# A search among aluminium vacancies for a chosen defect formation energy

My question here is which of 12 aluminium vacancies reaches a defect formation energy of 5.0 eV, with a tolerance of 0.4 eV. I answered it by calculating candidates one after another with PBE in the unnamed plane-wave code. For each candidate I already have the outward shift of the neighbours from previous calculations, which the following table lists.

| candidate | crystal structure | defect | mean outward shift of neighbours (Å) |
|---|---|---|---|
| Li3Al2Pd3 | Pmm2 | Al vacancy (site 1 of 2), cell of 31 atoms | −0.040 |
| Al2In2AsP3 | Amm2 | Al vacancy (next to 2 As and 2 P), cell of 31 atoms | −0.173 |
| YSc2Al3N6 | Cm | Al vacancy (6-fold site), cell of 23 atoms | 0.191 |
| TaNbAl2O8 | Pnc2 | Al vacancy (site 2 of 2), cell of 47 atoms | 0.178 |
| Al5AsP4 | R3m | Al vacancy (site 2 of 5), cell of 69 atoms | −0.205 |
| TiNbAl2Ru4 | R-3m | Al vacancy, cell of 31 atoms | 0.004 |
| AlN | – | Al vacancy, sheet, cell of 31 atoms | 0.105 |
| MnAl2O4 | spinel | Al vacancy, cell of 55 atoms | 0.286 |
| Al2GaInO6 | R3 | Al vacancy (site 2 of 2), cell of 39 atoms | 0.208 |
| ScHf3Al12 | P4mm | Al vacancy (site 1 of 8), cell of 31 atoms | −0.024 |
| Zn2Al5 | C2/m | Al vacancy (next to 10 Al and 2 Zn), cell of 34 atoms | −0.054 |
| Al5Sb2As2P | Cm | Al vacancy (next to 1 As, 1 P and 2 Sb), cell of 29 atoms | −0.251 |

For aluminium vacancies, previous results indicate that the defect formation energy is mostly higher when the outward shift of the neighbours is larger. This tells me which candidate to take next.

The search starts with the Al vacancy in ScHf3Al12. Its defect formation energy is 2.0 eV. Too low. The next choice is therefore the Al vacancy in AlN, with a larger outward shift of the neighbours of 0.105 Å. Its result is 9.9 eV. On a linear estimate, the target corresponds to an outward shift of the neighbours of about 0.025 Å. Among the candidates not yet tried, the Al vacancy in TiNbAl2Ru4 is closest with 0.004 Å. Its result is 4.9 eV. That matches the target of 5.0 eV, and the search among the crystals is complete.